Calculations with PBEsol+D3 in SIESTA determine at which biaxial strain in the (001) plane the maximum zone-centre phonon frequency without LO shift of AlCuTe2 (I-42d) comes to 349 cm⁻¹ within 1 cm⁻¹. The available settings are limited to -2.4, -1.6, -0.8 and 0 %.

A first run at 0 % gives a value of 334 cm⁻¹. Because the first run already sits at the end of the available range and its result is too low, the search continues on the one remaining side with -0.8 %, which yields 339 cm⁻¹. The last two runs define a straight line that meets the target at about -2.40 %. We therefore calculate at -2.4 %, the nearest option, which gives 349 cm⁻¹. We reach the target at -2.4 % with 349 cm⁻¹, using three runs altogether.